Among 8 crystals that contain niobium, we look for one whose mean nearest-neighbour distance comes to 2.2359 Å, allowing 0.0030 Å. The mean nearest-neighbour distance is obtained with PBEsol in Quantum ESPRESSO, candidate by candidate.

The following table gives the mean atomic mass, known already, for all candidates.

```
candidate	mean atomic mass (u)
CaTaNb2O6 (Amm2)	50
HfNb3N4 (R-3m)	64
HfNb2CrC4 (R3m)	58
Hf3NbN4 (Pm-3m)	86
NbSi2Ge2C (Imm2)	51
TaNb4N5 (C2/m)	62
NbCoPb (half-Heusler)	120
Nb4CN3 (Cmmm)	53
```

Previous results for crystals that contain niobium indicate that a higher mean atomic mass mostly comes with a larger mean nearest-neighbour distance. Candidates are chosen with this in mind. We begin with NbCoPb, which gives 2.5876 Å. This is too high, so a crystal with a lower mean atomic mass comes next: HfNb3N4, with 64 u. It gives 2.1981 Å. Below the target as it is, this result calls for a crystal with a higher mean atomic mass. The choice falls on Hf3NbN4, with 86 u, which gives 2.2342 Å. With this result inside the tolerance, the search among the crystals stops here.